Determination of the biaxial strain in the (11-20) plane at which ZnGeO3 (R-3) reaches a target mean nearest-neighbour distance

The question is at which biaxial strain in the (11-20) plane the mean nearest-neighbour distance of ZnGeO3 (R-3) equals 1.8878 Å, to within 0.0009 Å. It is answered by r2SCAN calculations carried out in VASP 6.6.1. Runs are available only at the following settings: -2.25, -1.5, -0.75 and 0 %.

The initial calculation at 0 % yields 1.8994 Å. The current result is too high. It is known that stretching a crystal usually moves its atoms apart. Accordingly, −1.5 % is chosen next. Result: 1.8876 Å. This is within the tolerance, and the search ends. Interpolation between the runs gives exactly 1.8878 Å at about −1.475 %.